Looking for the biaxial strain in the (0001) plane that gives Al4Sb3As (R3m) a volume per atom of 28.791 Å³ (within 0.060 Å³). Using PBEsol in the unnamed plane-wave code. Settings are limited to 0, +1, +2 and +3 %. Other values cannot be run.

Initial setting 0 %. Got 27.549 Å³. +2 % is next, because stretching a crystal usually gives it more volume and the value so far is too low. It gives 28.350 Å³. From a straight line through the last two results: about +3.1 %. Nearest setting, +3 %, gives 28.756 Å³. The result is within the tolerance. The search is finished after three runs.